### Adjusting pressure to reach a target volume per atom in Si2Ge2Sn (R3m)

A series of r2SCAN calculations in the unnamed plane-wave code was undertaken to establish the pressure at which the volume per atom of Si2Ge2Sn (R3m) lies within 0.1 Å³ of 22.7 Å³. The available settings are limited to 0, 1, 2 and 4 GPa, and calculations at intermediate values are not possible.

The initial run was made at 0 GPa and produced 24.0 Å³. Because pressure lowers the volume per atom, a value that is too high indicates which side of the range to pursue. The run at 1 GPa was chosen on that basis and yields 23.6 Å³.

A straight line through the last two runs reaches the target at about 3.3 GPa. The nearest available setting is 4 GPa, which gave 22.8 Å³. This lies within the tolerance of the target, and the search is concluded after three runs.

For reference, all runs reported so far are summarised in the table below, in order of execution.

| pressure (GPa) | volume per atom (Å³) |
|---|---|
| 0 | 24.0 |
| 1 | 23.6 |
| 4 | 22.8 |